Our target is a minimum direct gap of 2.22 eV, with a tolerance of 0.20 eV. The candidates are 13 crystals of two elements. We compute their minimum direct gaps one by one with SG4 in VASP. Earlier calculations give the mean nearest-neighbour distance of each candidate. The table below lists these values.

| candidate | mean nearest-neighbour distance (Å) |
|---|---|
| PbTe (rock salt) | 3.21 |
| ZnS (wurtzite) | 2.32 |
| GeO2 (P3_121) | 1.75 |
| ZnTe (zinc blende) | 2.63 |
| AlAs (zinc blende) | 2.45 |
| SiO2 (I-42d) | 1.62 |
| SnO2 (Pbca) | 2.05 |
| Si3N4 (P6_3/m) | 1.73 |
| SnO2 (I4_1/amd) | 2.07 |
| SnO2 (rutile) | 2.07 |
| ZnTe (P6_422) | 2.66 |
| GaAs (zinc blende) | 2.45 |
| GaN (rock salt) | 2.11 |

Earlier results give us a guide for crystals of two elements. In them, the mean nearest-neighbour distance and the minimum direct gap mostly move in opposite directions. So a larger mean nearest-neighbour distance points to a smaller minimum direct gap.

1. The search begins with PbTe, which gives 0.60 eV.
2. The last result lies below the target. We pick ZnTe (zinc blende), since its mean nearest-neighbour distance of 2.63 Å is smaller. Its result is 1.30 eV.
3. The linear estimate gives a mean nearest-neighbour distance of 1.87 Å. The best match left is GeO2, at 1.75 Å. The calculation gives 3.51 eV.
4. From the last two points, a straight line predicts a mean nearest-neighbour distance of roughly 2.26 Å. The nearest remaining crystal is ZnS, with 2.32 Å. It yields 2.21 eV.

That is close enough to 2.22 eV. This crystal is our answer.